For SiGe (zinc blende), the volume per atom depends on the biaxial strain in the (001) plane. Runs with r2SCAN in VASP find the biaxial strain in the (001) plane that gives 20.881 Å³, within 0.030 Å³. The available settings are -2.25, -1.5, -0.75 and 0 %. No other setting can be run.

At 0 %, the first run gives 21.298 Å³. Result so far: too high. From physics, stretching a crystal usually gives it more volume. The search therefore continues with -1.5 %, which gives 20.879 Å³.

This is close enough. The search stops. Interpolating between runs, the setting for exactly 20.881 Å³ is about -1.493 %.